# Tuning the uniaxial stress of AlGa4Sb3AsP (Cm) through the strain along [001] under uniaxial stress

We look for the strain along [001] under uniaxial stress that gives AlGa4Sb3AsP (Cm) a uniaxial stress of -3.1 GPa, within 0.3 GPa, using PBE calculations in the unnamed code. The available runs cover -3, -1.5, +1.5 and +3 % and nothing in between.

A first run at +1.5 % returns 1.5 GPa. The value so far is too high. Since more stretching needs more tensile stress, the next setting to try is -3 %, which gives -3.2 GPa. This lies close enough to the target to end the search. By interpolation between the runs, the setting for exactly -3.1 GPa is roughly -2.90 %.